## The biaxial strain in the (0001) plane at which Li8HfO6 (R-3) attains a given volume per atom

For Li8HfO6 (R-3), the aim is a volume per atom of 9.140 Å³, within 0.020 Å³, by adjusting the biaxial strain in the (0001) plane. Each run is calculated with PBEsol in SIESTA 5.4.2. No settings other than -1, 0, +1 and +2 % were accessible to the calculations.

The search starts at +1 %, which gives 9.031 Å³. The value so far is too low. Since stretching a crystal usually gives it more volume, the next setting is +2 %, which gives 9.152 Å³. The run at +2 %, with 9.152 Å³, meets the target of 9.140 Å³.